**Finding a crystal of chosen volume per atom among crystals of three elements**

Calculations with RPBE in ABINIT are run on one candidate at a time to find which of 8 crystals of three elements has a volume per atom of 22.327 Å³, within 0.400 Å³. The candidates are listed below with their mean atomic mass, which is already known.

```
candidate     structure  mean atomic mass (u)
Al4As3P           P-43m                  45.5
TiPtSi     half-Heusler                  90.3
YAlN2             P-6m2                  36.0
Si2GeSn             R3m                  61.9
B2PN               P3m1                  16.7
Al4AsP3           P-43m                  34.5
Al2AsP            P-4m2                  40.0
SrMgF4           P4/mmm                  31.3
```

The choice is guided by earlier results for crystals of three elements: where the mean atomic mass is higher, the volume per atom is mostly larger too.

Candidate one is SrMgF4: 14.079 Å³.

Too low, so the search moves to a higher mean atomic mass and takes Si2GeSn, with 61.9 u. The result is 25.669 Å³.

Drawing a straight line through the last two points gives a mean atomic mass of roughly 53.1 u. Nearest among the rest is Al4As3P (45.5 u), yielding 23.283 Å³.

By a linear estimate, the target corresponds to a mean atomic mass of about 38.9 u. Of the remaining candidates, Al2AsP is closest at 40.0 u. Its result is 22.586 Å³.

This crystal is the one sought, and the search ends.